Finding the biaxial strain in the (001) plane that gives Ti2AlGa (Pmmm) a chosen Fermi velocity

The aim is a Fermi velocity of 3.35 ×10⁵ m/s for Ti2AlGa (Pmmm), within 0.01 ×10⁵ m/s, and the setting to vary is the biaxial strain in the (001) plane. Each run is a PBE calculation in GPAW. Runs are possible at -2, -1, 0, +1 and +2 %, and at no other settings.

Starting at 0 %, I find 3.27 ×10⁵ m/s.
This falls short of the target. To see which way the value moves, I add a run at -1 % and get 3.35 ×10⁵ m/s.
This is near enough to 3.35 ×10⁵ m/s, and the search is finished.